The question here is which of 12 crystals that contain phosphorus has a minimum direct gap of 1.864 eV to within 0.100 eV. We calculate the minimum direct gap candidate by candidate with G0W0@PBEsol, using VASP. All structures were taken from an earlier relaxation with PBE. For guidance we list the known mean atomic mass of each candidate:

<table>
<tr><th>candidate</th><th>mean atomic mass (u)</th></tr>
<tr><td>AlBP2 (P-4m2)</td><td>24.9</td></tr>
<tr><td>BaZnPF (P4/nmm)</td><td>63.2</td></tr>
<tr><td>Ga2AsP (P-4m2)</td><td>61.3</td></tr>
<tr><td>Ga2InP3 (Imm2)</td><td>57.9</td></tr>
<tr><td>AlInP2 (P-4m2)</td><td>50.9</td></tr>
<tr><td>AlP (zinc blende)</td><td>29.0</td></tr>
<tr><td>GaInP2 (R3m)</td><td>61.6</td></tr>
<tr><td>BP (zinc blende)</td><td>20.9</td></tr>
<tr><td>AlGa2As2P (I-4m2)</td><td>57.9</td></tr>
<tr><td>Al2InP3 (Pmm2)</td><td>43.6</td></tr>
<tr><td>AlGaInP3 (P3m1)</td><td>50.7</td></tr>
<tr><td>Ga4AsP3 (Amm2)</td><td>55.8</td></tr>
</table>

Among crystals that contain phosphorus, a higher mean atomic mass has mostly gone together with a smaller minimum direct gap in earlier results. This trend guides which candidate we try next.

We begin with Ga2InP3, whose minimum direct gap comes out at 1.711 eV. The value lies below the target, so we move to Ga4AsP3, whose lower mean atomic mass of 55.8 u should help. It gives 1.828 eV. This is close enough to 1.864 eV to satisfy the tolerance, and we take this crystal as the result.